## Finding the pressure that gives Sr2NbBiO6 (P4/mmm) a chosen density

Calculations with PET-OMAD-S in UPET seek the pressure at which the density of Sr2NbBiO6 (P4/mmm) equals 6.624 g/cm³, within 0.050 g/cm³. The possible settings are 0, 5, 10 and 20 GPa. Values between them were not calculated.

The first run is made at 0 GPa. The result is 6.359 g/cm³. The last result was too low. In general, pressure raises the density. This led to 5 GPa as the next setting, with a result of 6.627 g/cm³. This is close enough to the target. The search took two runs in all. Between the runs, an interpolation puts exactly 6.624 g/cm³ at about 4.94 GPa.